At which thickness of a film with (110) faces does the mean nearest-neighbour distance of TiAl2Ag (P4/mmm) reach 2.726 Å, within 0.002 Å? Calculations with PET-OMAD-S in UPET 0.3.1 answer the question. Calculations are available only at 4.1, 6.1, 8.1 and 10.2 Å.

At 10.2 Å, the first calculation gives 2.765 Å. The search began at the end of the range of settings, where the result came out too high. This leaves settings on one side only. With 6.1 Å the calculation gives 2.755 Å. The value came closer but not close enough, so the search continues further, at 4.1 Å. It gives 2.726 Å. This meets the target of 2.726 Å within the tolerance, which ends the search.